We search for the share of P replaced by As that gives Be2SiGeP4 (I-4) a bulk modulus of 82.2 GPa within 0.8 GPa. The bulk modulus is calculated with PBEsol in GPAW. Only the settings 0, 25, 50, 75 and 100 % are available for calculation.

Run 1 is at 0 % and gives 93.9 GPa. A value that is too high at the end of the range leaves only one direction open. This was the case for the first run. The next run used 50 %. The calculation gave 86.2 GPa. The last two runs, joined by a straight line, point to about 76 %. The closest available setting, 75 %, gives 82.5 GPa. This is within the tolerance. The search is complete.